Which pressure gives TiIr (CsCl type) a density of 13.9 g/cm³, within 0.1 g/cm³? Runs with r2SCAN in VASP settle the question. Calculations are available only at the following settings: 0, 4, 8 and 12 GPa.

The first run, at 0 GPa, gives 13.3 g/cm³. The value so far is too low. Since pressure raises the density, the next run uses 4 GPa, which gives 13.5 g/cm³. By a linear estimate, the target lies at about 12.0 GPa. The next run uses the nearest available setting, 12 GPa, and gives 13.9 g/cm³. This is within the tolerance, which ends the search after three runs.